I wanted to find the strain along [1-100] under uniaxial stress at which Mg3Zn5O8 (P3m1) has a volume per atom of 12.374 Å³ (tolerance 0.005 Å³), so I ran SevenNet with SevenNet-0 at several settings. I can't choose the setting freely. The runs can be done at 0, +1, +2 and +3 % and at no other values.

I started at 0 % and got 12.341 Å³.

The value so far was too low. Since stretching a crystal usually gives it more volume, I knew which side to go to, and the next run at +2 % gave 12.408 Å³.

A linear estimate from the two latest runs gives about +1.0 %. The nearest available setting is +1 %, and there the result was 12.375 Å³.

That falls within the tolerance, so I did not need further runs. It took three runs in all.